Search for a target net spin moment per atom among crystals of four elements

Among 11 crystals of four elements, a crystal with a net spin moment per atom of 0.163 μB, within 0.030 μB, is sought. Candidates are calculated one after another with r2SCAN, using the unnamed code. All calculations used structures that had previously been relaxed with PBEsol. The density of states near the Fermi level of each candidate is known from earlier calculations and is listed below.

| candidate | structure | DOS within 0.2 eV of the Fermi level (states/eV per atom) |
|---|---|---|
| MnFeNi3Pd3 | Pmmm | 0.5 |
| AlCoNiCu | I-4m2 | 0.8 |
| SrHfFe2O6 | R32 | 0.4 |
| LaYCo2O6 | P-3m1 | 0.2 |
| La2ScFeO6 | P4/mmm | 0.2 |
| GaInCuO4 | R3m | 0.1 |
| Ti2Co2SiGe | P-6m2 | 0.7 |
| Co2Pd2SiGe | P-6m2 | 0.4 |
| ZrCrCN | P3m1 | 0.6 |
| MgZnCuO3 | P3m1 | 0.4 |
| CaTiAsBr | Pmm2 | 0.3 |

Earlier results show a trend for crystals of four elements: those with a higher density of states near the Fermi level mostly have a larger net spin moment per atom. Candidates are chosen with this in mind.

The first crystal taken up is LaYCo2O6, and its net spin moment per atom is found to be 0.429 μB. Because the result lies above the target, the choice falls on a crystal with a lower density of states near the Fermi level, namely GaInCuO4 (0.1 states/eV per atom). The calculated value is 0.144 μB. This crystal is therefore the one sought, and the search ends here.